For K3Sb (Fm-3m), the pressure is sought at which the mean nearest-neighbour distance equals 3.459 Å within 0.010 Å. The search uses LDA as implemented in the unnamed code. Calculations can be run only at the following settings: 0, 1, 2, 3 and 4 GPa.

Run one is made at 0 GPa and gives 3.546 Å.

The value so far is too high. Since pressure usually brings the atoms closer together, the next setting lies on the side this indicates, and 1 GPa gives 3.485 Å.

The change was in the right direction but too small. A run further along, at 2 GPa, gives 3.436 Å.

Linear interpolation between the results for 1 GPa and 2 GPa reaches the target of 3.459 Å at about 1.5 GPa, which is not an available setting. Neither neighbour lies within tolerance, and the nearer result is that of 2 GPa, at 3.436 Å.